Calculations with LDA in CP2K search 8 films that contain mercury for an electron affinity of 4.6 eV, within 0.1 eV, one candidate at a time. We take the geometries from an earlier relaxation with r2SCAN.

The following table reports the band gap of each candidate as known from earlier calculations.

| candidate | crystal structure | film | band gap (eV) |
|---|---|---|---|
| Cd2HgTe2S(010) | Imm2 | 4.5 Å | 1.149 |
| CdHg2Te2Se(11-20) | P3m1 | 9.2 Å | 0.890 |
| Zn2Cd2HgS5(11-20) | R3m | 4.0 Å | 2.117 |
| CdHg4Te5(100) | I-4m2 | 9.2 Å | 0.792 |
| ZnCdHgTe3(100) | Imm2 | 4.5 Å | 1.768 |
| ZnHg4Te5(11-20) | R3m | 4.5 Å | 1.607 |
| MgHgTe2(11-20) | R3m | 9.2 Å | 1.347 |
| Hg5TeSe4(100) | I-4m2 | 6.6 Å | 0.559 |

Earlier results indicate that, within films that contain mercury, the electron affinity is mostly smaller where the band gap is larger. This trend guides the selection.

We begin with CdHg4Te5(100) and obtain 4.4 eV. Too low, so we pick a crystal with a smaller band gap. The choice is Hg5TeSe4(100), at 0.559 eV, which gives 4.7 eV. This crystal is the one the search looks for, so the search ends.